The search seeks, among 10 crystals that contain selenium, one with a band gap of 0.43 eV to within 0.10 eV, calculating each candidate in turn with r2SCAN in GPAW 26.7.0. For each candidate, the formation energy from earlier calculations is as follows.

| candidate | structure | formation energy (eV/atom) |
|---|---|---|
| SnPb5Se3S3 | C2/m | -0.628 |
| Mg2SeS | Cm | -1.569 |
| Zn2HgTe2Se | P3m1 | -0.484 |
| Pb3TeSe2 | C2/c | -0.601 |
| GeSn3Se4 | I4/mmm | -0.314 |
| Mg2Zn2SeS3 | Pmm2 | -1.273 |
| Ta2Se5 | C2/m | -0.545 |
| CsNaMgSe2 | P-4m2 | -0.969 |
| MgPbSeS | P-6m2 | -1.027 |
| GaAuSe2 | P-3m1 | -0.135 |

Candidates are selected according to a trend among crystals that contain selenium: earlier results show that a higher formation energy mostly goes with a smaller band gap.

The first candidate, Ta2Se5, gives a band gap of 0.00 eV.

Too low, so the search turns to a lower formation energy, choosing SnPb5Se3S3 (-0.628 eV/atom), which gives 0.37 eV.

This crystal meets the criterion, and the search concludes after two runs.